This section reports on a search for the strain along [001] under uniaxial stress at which AlTlF4 (P4/mmm) attains a volume per atom of 14.247 Å³, with a tolerance of 0.020 Å³. All runs use PET-OMAD-S in UPET. The available settings are limited to -1.5, 0, +1.5 and +3 %, and calculations at intermediate values are not possible.

The initial run was made at -1.5 % and produced 13.938 Å³. The value obtained so far is too low. Since stretching a crystal usually gives it more volume, the next run was made at +1.5 %, which gives 14.241 Å³. The tolerance is met, and the search is accordingly closed.